**A crystal with the wanted elastic constant C13, picked from crystals that contain silicon**

We want a crystal with an elastic constant C13 of 81 GPa, within 5 GPa, from a list of 11 crystals that contain silicon. Method: PET-OMat-S, program: UPET 0.3.1, one candidate per run. The table below gives the formation energy of each candidate, taken from earlier calculations.

| candidate | structure | formation energy (eV/atom) |
|---|---|---|
| TiRuSi4 | R-3m | -0.3121 |
| Ti2SiGe | P-6m2 | -0.3960 |
| TiCo6Si3Pb3 | P3m1 | 0.0633 |
| Si3GePb2 | P-6m2 | 0.3536 |
| ZnSiSb2 | I-42d | 0.0408 |
| Fe2Ni2Pd5Si | P4/mmm | -0.0881 |
| CoNiSi2Ge2 | R-3m | -0.2777 |
| CoNiRuSi6 | I4mm | -0.3761 |
| Na6SiTe | P-6m2 | -0.2717 |
| CrPt3Si4 | R3 | -0.4081 |
| Co3Ni2Si10 | R-3m | -0.4335 |

The choice is guided by earlier results for crystals that contain silicon, where a higher formation energy mostly came with a lower elastic constant C13.

Run 1 is CrPt3Si4, and the elastic constant C13 comes out as 150 GPa.

Since the value exceeds the target, the next candidate is Fe2Ni2Pd5Si, whose formation energy is higher at -0.0881 eV/atom. Its result is 137 GPa.

Too high, so we chose TiCo6Si3Pb3, with a higher formation energy of 0.0633 eV/atom. It gives 98 GPa.

The last result is above the target, so the search moves to a higher formation energy. Si3GePb2, with 0.3536 eV/atom, gives 25 GPa.

Wrapping up the search here. None of the candidates we haven't tried has a formation energy between 0.0633 eV/atom and 0.3536 eV/atom, which is where the results so far and the guiding rule say the wanted crystal should be. TiCo6Si3Pb3 came closest with 98 GPa.